# Search for the biaxial strain in the (0001) plane that gives Al2Ga2InN5 (R3m) a target density

At which biaxial strain in the (0001) plane does Al2Ga2InN5 (R3m) have a density of 6.563 g/cm³? A deviation of up to 0.020 g/cm³ is accepted. The search uses SevenNet-l3i5 calculations run in SevenNet 0.13.0. Only the settings -2, -1, 0, +1 and +2 % are available for runs.

The search starts at 0 %. The result is 6.361 g/cm³.
The current value is too low. It is known that stretching a crystal usually lowers its density. The next setting is chosen on that basis. The run uses -2 %. It gives 6.562 g/cm³.
This value is within the tolerance around the target of 6.563 g/cm³. The search is complete after two runs.